# In-plane stress of Sc2GeTe2Se2 (I-4m2) as a function of biaxial strain in the (001) plane

For Sc2GeTe2Se2 (I-4m2), the biaxial strain in the (001) plane is sought at which the in-plane stress equals 1.44 GPa, within 0.20 GPa. Calculations with PET-OMat-S, carried out in UPET, provide the answer. The available settings are restricted to -1.6, -0.8, +0.8 and +1.6 %, and no intermediate values can be computed.

At +0.8 %, the starting point, the result is 1.08 GPa. The next run uses +1.6 % and gives 2.06 GPa. This setting was chosen because the value so far was too low, and more stretching needs more tensile stress. The target of 1.44 GPa lies between the results for the neighbouring settings +0.8 % and +1.6 %, but neither result is within the tolerance. The closer of the two is +0.8 %, with 1.08 GPa. A straight line between the two results reaches the target at about +1.09 %.